This workflow looks for the biaxial strain in the (10-10) plane that brings the band gap of SiC (P6_3mc) to 2.373 eV, allowing a deviation of 0.005 eV, and answers the question with PBE calculations in CP2K. A prior relaxation with PBEsol provided the crystal structures on which these calculations are based. No runs can be made between the listed settings, which are -1.5, -1, -0.5 and 0 %.

The initial run is made at −1 % and returns 2.363 eV. Because the result is too low and one run cannot tell which way to go, −1.5 % is tried as a second setting, giving 2.314 eV. The last step moved the value the wrong way, so the next run is at 0 %, on the other side, and gives 2.407 eV. A linear estimate based on the last two runs gives about −0.55 %, and the run at the nearest available setting, −0.5 %, results in 2.387 eV. No available setting meets the tolerance. The target of 2.373 eV lies between the results of the neighbouring settings −1 % and −0.5 %, but both miss it by too much. Of the two, −1 % comes closest with 2.363 eV, and linear interpolation places the target at roughly −0.79 %.